### Searching over the biaxial strain in the (100) plane for a wanted mean nearest-neighbour distance in Sc2Al3GaN6 (Cm)

The target for Sc2Al3GaN6 (Cm) is a mean nearest-neighbour distance of 2.0514 Å, within 0.0010 Å. The setting to find is the biaxial strain in the (100) plane, and PBE calculations in VASP are used for it. Only a fixed set of settings can be run here: -2, -1, 0, +1 and +2 %.

Run one is at 0 % and yields 2.0663 Å. So far the result is too high. We know that stretching a crystal usually moves its atoms apart. That points to -1 %, which gives 2.0588 Å. The last two runs, joined by a straight line, point to about -2.0 %. So the next run is at -2 %, the nearest setting available, and it gives 2.0512 Å. Good enough. The search is finished.